Which of the crystals of space group C2 has the wanted maximum zone-centre phonon frequency without LO shift

Task: among 14 crystals of space group C2, identify one whose maximum zone-centre phonon frequency without LO shift is 623.35 cm⁻¹ to within 40.00 cm⁻¹. The maximum zone-centre phonon frequency without LO shift is obtained with MACE-MPA-0 calculations in MACE 0.3.16, one crystal at a time.

For reference, earlier calculations provide the mean nearest-neighbour distance of every candidate:

```json
[
  {"candidate": "Si3C2O10", "mean nearest-neighbour distance (Å)": 1.490},
  {"candidate": "Tl3Cu5O4", "mean nearest-neighbour distance (Å)": 2.017},
  {"candidate": "Al2Au2SeS3", "mean nearest-neighbour distance (Å)": 2.337},
  {"candidate": "Al2Ag2SeS3", "mean nearest-neighbour distance (Å)": 2.377},
  {"candidate": "Li3Cu5O4", "mean nearest-neighbour distance (Å)": 1.846},
  {"candidate": "MgCdAs2O7", "mean nearest-neighbour distance (Å)": 1.796},
  {"candidate": "Al2Cu2SeS3", "mean nearest-neighbour distance (Å)": 2.311},
  {"candidate": "MgZn4CdS6", "mean nearest-neighbour distance (Å)": 2.382},
  {"candidate": "Si3Se2O4", "mean nearest-neighbour distance (Å)": 1.777},
  {"candidate": "Si2SnCO8", "mean nearest-neighbour distance (Å)": 1.567},
  {"candidate": "Si3TeO8", "mean nearest-neighbour distance (Å)": 1.654},
  {"candidate": "GaIn10Sn", "mean nearest-neighbour distance (Å)": 3.268},
  {"candidate": "Na3LiAl4O8", "mean nearest-neighbour distance (Å)": 1.886},
  {"candidate": "GaInTeSe", "mean nearest-neighbour distance (Å)": 2.709}
]
```

We are guided by earlier results for crystals of space group C2: where the mean nearest-neighbour distance is larger, the maximum zone-centre phonon frequency without LO shift is mostly lower. First, Al2Ag2SeS3: 406.48 cm⁻¹. Since the value falls short of the target, we choose a smaller mean nearest-neighbour distance: Tl3Cu5O4 (2.017 Å), which gives 630.64 cm⁻¹. Result: Tl3Cu5O4 gives 630.64 cm⁻¹, which meets the target. Two runs were needed in all.